Calculations with r2SCAN in VASP are used to find the biaxial strain in the (110) plane that gives NbO2 (I4_1/amd) a volume per atom of 11.666 Å³, with a tolerance of 0.010 Å³. Runs are available at -1.5, -1, -0.5 and 0 % and at no intermediate or further settings.

The first calculation is done at 0 % and gives 11.816 Å³.
Because stretching a crystal usually gives it more volume, a value that is too high indicates which side to search. The next setting was -0.5 %, and the result was 11.744 Å³.
The straight line through the two most recent results crosses the target at about -1.04 %. At -1 %, the nearest setting available, the result is 11.671 Å³.
This meets the target within the tolerance. The search stops here, with three runs made in total.